**Finding the biaxial strain in the (001) plane that gives NaTiSeS (Pmm2) a set Fermi velocity**

Question: at which biaxial strain in the (001) plane does the Fermi velocity of NaTiSeS (Pmm2) reach 1.445 ×10⁵ m/s, within 0.004 ×10⁵ m/s? Answered with LDA calculations in VASP. Runs are limited to 0, +1, +2 and +3 %.

At +3 % the calculation gives 1.433 ×10⁵ m/s. First run at an extreme setting: the value is too low. All remaining settings lie on one side of it. Next is +1 %, with a result of 1.490 ×10⁵ m/s. Bracketed by +1 % and +3 %. Next run at +2 %, between them, gives 1.444 ×10⁵ m/s. That lies close enough to the target of 1.445 ×10⁵ m/s, and the search stops here after three runs. Exactly 1.445 ×10⁵ m/s corresponds to about +1.98 %, by interpolation.